### Setting the strain normal to the plane of ScInO3 (P3m1) by way of the biaxial strain in the (11-20) plane

The aim is to find the biaxial strain in the (11-20) plane at which ScInO3 (P3m1) has a strain normal to the plane of -0.87 %, to within 0.20 %. The runs use MACE-MPA-0 in MACE. Keep in mind that runs are restricted to -2.4, -1.2, +1.2 and +2.4 %.

Run one is at +2.4 % and yields -1.92 %.

So far the result is too low. We know that a crystal that is stretched in a plane usually gets thinner across it. That points to -1.2 %, which gives 1.12 %.

A linear estimate from the last two points puts the target near +1.2 %. We run the closest available setting, +1.2 %, and get -1.01 %.

That matches -0.87 % within the tolerance, so no more runs are needed.